The runs below search for the strain along the line at right angles to a shortest lattice vector under uniaxial stress that gives MoS2 (single layer) an electron affinity of 4.13 eV, allowing 0.01 eV either way. They were done with HSE06 in VASP 6.6.1. All crystal structures in this set come from an earlier relaxation with PBE. Calculations exist at -1.6, -0.8, 0, +0.8 and +1.6 %. Settings in between were not run.

The search starts at +0.8 %, where the result is 4.25 eV. Too high so far. A second point is needed to find the direction, and the run at -0.8 % gives 4.13 eV. The result is within the tolerance, so the search stops here.